The search covers 16 crystals that contain cadmium. Target: an effective electron mass of 0.263 mₑ, within 0.030 mₑ. Each candidate is calculated in turn, with PBE in VASP.

Known values of the band gap, from earlier calculations, are as follows:

```
candidate     structure  band gap (eV)
Cd4Te2SeS            Pm            0.3
MgZnCd2Te4         Aem2            1.1
MgZn6CdO8            Pm            0.7
Zn4CdTe2S3          R3m            0.3
Mg3Zn2CdS6         P3m1            1.9
ZnBe2CdTeSe3       Pmm2            1.0
GaIn3Cd2O8         R-3m            1.0
ZnCd3Te4          P-43m            0.7
Mg2Cd2Te3Se        Pmm2            1.2
ZnCdPb4O6            Cm            1.4
ZnCdHg2S4         P-42m            0.4
ZnCd3S4           P-43m            1.2
CdSnO3             Pnma            0.7
MgCdGe2O6            R3            2.3
Sc2CdSi2O8        P-3c1            3.7
MgCd2TeSe2         P3m1            0.7
```

Earlier results for crystals that contain cadmium show a trend. Those with a larger band gap mostly have a larger effective electron mass. This guides the choice.

MgZn6CdO8 is calculated first. It gives 0.150 mₑ. The result is too low. Next is MgZnCd2Te4, with a larger band gap (1.1 eV). It gives 0.093 mₑ. Against expectation, MgZnCd2Te4 moved the result away from the target. The band gap does not explain everything. With the result below the target, Mg3Zn2CdS6 is chosen for its larger band gap of 1.9 eV. It gives 0.199 mₑ. Linear estimate for the band gap: about 2.4 eV. Nearest remaining candidate: MgCdGe2O6, at 2.3 eV. Result: 0.248 mₑ. The result matches 0.263 mₑ. This crystal is the answer.